## Finding the share of Ga replaced by Al that gives Ga3Se2S (single layer) the wanted lattice parameter a

The aim here is to find the share of Ga replaced by Al at which Ga3Se2S (single layer) has a lattice parameter a of 3.7611 Å, within 0.0030 Å. The calculations use PBE in GPAW 26.7.0. Runs exist for 0, 33.3, 66.7, 83.3 and 100 % and for no other settings.

The search begins at 33.3 %, with a result of 3.7478 Å. That is too low, and one run doesn't show which way to go, so a second run follows at 66.7 %. It gives 3.7250 Å. Drawing a straight line through the last two results puts the target near 14 %. The nearest setting we can use is 0 %, with a result of 3.7614 Å. That is within the tolerance, so the search stops here.